At what pressure does the lattice parameter a of AlN (wurtzite) come to 3.042 Å, within 0.004 Å? The runs below, done with MEAM in LAMMPS 22 Jul 2025, answer this. I should say that runs are possible at 0, 5, 10 and 20 GPa and at nothing in between.

The first run was at 0 GPa, with a result of 3.112 Å. The value so far is too high. Since pressure usually shortens the lattice parameters, the next setting belongs on the side that corrects this, so I tried 10 GPa, which gives 3.073 Å.

Drawing a straight line through the last two results puts the target at roughly 17.9 GPa. The closest setting I could use was 20 GPa, and it gave 3.040 Å. This result is close enough to 3.042 Å, so no further runs are needed. The search took three runs in total.